Our question is which of 16 crystals that contain selenium has a density equal to 2.78 g/cm³, within a tolerance of 0.10 g/cm³. We answer it by calculating one candidate at a time, with PBE in the unnamed plane-wave code.

To guide the search we use the mean atomic mass, which is known for each candidate and shown in the following table.

```
candidate    structure  mean atomic mass (u)
CaSe         NiAs type                    60
Na3YbGeSe         P4mm                    66
Cd5HgSe6          P3m1                   103
Zn4SeO3         P6_3mc                    49
Ti3Se             C2/m                    56
InSe             Fd-3m                    97
Cd3SeS2         Cmc2_1                    80
SiSe3           P6/mmm                    66
Be2Se             Cmmm                    32
B6Se              R-3m                    21
Pb3TeSe2        I4/mmm                   151
BeCd2Se3          P4mm                    78
ZrB3Se2           R-3m                    47
ZnBe2Se3        P4/mmm                    53
GaSe2      cubic Laves                    76
Zn5CdSe6          P31m                    76
```

Earlier results for crystals that contain selenium show that those with a higher mean atomic mass mostly have a higher density. We use this trend to guide our choice. To begin with, we calculate Ti3Se and find a density of 3.65 g/cm³. We are above the target, so we look for a lower mean atomic mass. The choice falls on Be2Se, with 32 u, which gives 3.97 g/cm³. This is a step in the wrong direction, although the rule of thumb suggested otherwise. The mean atomic mass is clearly not all that counts, as the case of Be2Se shows. We are above the target, so we look for a lower mean atomic mass. The choice falls on B6Se, with 21 u, which gives 2.75 g/cm³. Since the value lies within the tolerance, this is the crystal we set out to find. In total the search required three runs.